For Ta2W4Mo (R-3m), the aim is to find the strain along [0001] under uniaxial stress at which the uniaxial stress becomes -8.406 GPa, within 0.700 GPa. This was done with PBEsol, using VASP. Keep in mind that we can run it at -2.4, -1.2, +1.2 and +2.4 %, and at no other setting.

At -1.2 %, the first calculation gave -3.790 GPa.

The value so far is too high. Since more stretching needs more tensile stress, the next setting belongs on the side that corrects this, so I tried -2.4 %, which gives -8.096 GPa.

This result is close enough to -8.406 GPa, so no further runs are needed. The search took two runs in total.